Choosing a crystal with a set ionisation energy from a group of films that contain aluminium

Among 11 films that contain aluminium, the aim was to find one with an ionisation energy of 5.9 eV, within 0.1 eV. Each candidate was calculated separately with PBE in VASP 6.6.1. The crystal structures used here had been relaxed beforehand with PBEsol.

The table below lists the band gap of each candidate, taken from earlier calculations.

```
candidate,crystal structure,film,band gap (eV)
Li2AlGaO4(010),C2/m,4.3 Å,2.03
BaAlSiH(11-20),P3m1,10.8 Å,0.50
YAlO3(11-20),P3m1,9.9 Å,3.40
Al5Ga3B2N10(11-20),–,"8 Å, B at the surface",2.22
Sc2AlGa3N6(10-10),P31m,14.8 Å,2.01
Al2GaInP4(11-20),R3m,9.8 Å,1.03
AlN(110),zinc blende,6.2 Å,2.47
AlInTeC(11-20),R3m,5.8 Å,0.38
ScAl2B3N6(11-20),–,"8 Å, Sc at the surface",1.80
Al2PN(11-20),R3m,10.3 Å,0.80
Al2Ga2InSb5(11-20),R3m,4.4 Å,1.18
```

Earlier results showed a trend for films that contain aluminium: those with a larger band gap mostly had a higher ionisation energy. This guided which candidate was tried.

The first calculation was for Sc2AlGa3N6(10-10), and the result was 4.2 eV. The value was too low. The next candidate therefore had a larger band gap: YAlO3(11-20), with 3.40 eV, which gave 5.9 eV. This was the crystal that was being looked for, so the search ended.